This search concerns Ti (hcp): which pressure gives a change in volume per atom of -2.556 %, within 0.300 %? Each run is a PBEsol calculation in VASP. Only the settings 3, 6, 9 and 12 GPa are available, so the search is limited to these values.

The search opens with a run at 12 GPa, which gives -8.288 %. The value from the first run, made at the extreme setting, is too low. With only one direction left, we take 6 GPa next. The result is -4.532 %. The linear estimate from the last two runs puts the target near 2.8 GPa. We run at 3 GPa, the closest setting available, and get -2.382 %. This is within the tolerance, so the search ends here.

The table below lists all runs described above, in the order in which they were made.

```
pressure (GPa)  change in volume (%)
12                            -8.288
6                             -4.532
3                             -2.382
```